### Finding a crystal with a given effective electron mass among crystals that contain magnesium

The target is an effective electron mass of 0.38 mₑ, within 0.01 mₑ. The candidates are 11 crystals that contain magnesium. Each is calculated in turn with r2SCAN in VASP 6.6.1. All structures had been relaxed with LDA before this step.

The minimum direct gap of every candidate is known from earlier calculations. It is shown below.

```
candidate          minimum direct gap (eV)
Mg6ZnCdS8 (Cmmm)                      1.53
MgSiO3 (C2/m)                         5.86
MgZnGe2O6 (R3)                        4.03
MgZnSi2O6 (R3)                        5.83
MgZnSe2 (R3m)                         2.41
Mg3ZnSe4 (P4/mmm)                     1.38
CaMgSi2O6 (C2/c)                      6.13
Mg5CdTe6 (C2)                         1.66
Mg6ZnCdO8 (Cmmm)                      2.69
MgPbSe2 (R3m)                         1.87
Mg2TiO4 (P4_122)                      4.07
```

We limit the rule to crystals that contain magnesium. For these, earlier results show that a larger minimum direct gap mostly means a larger effective electron mass. The next candidate is chosen accordingly.

The search begins with MgPbSe2. It gives 0.48 mₑ.

Too high. The next candidate needs a smaller minimum direct gap. We take Mg5CdTe6, at 1.66 eV. The result is 0.38 mₑ.

The result meets 0.38 mₑ. So this crystal is the answer.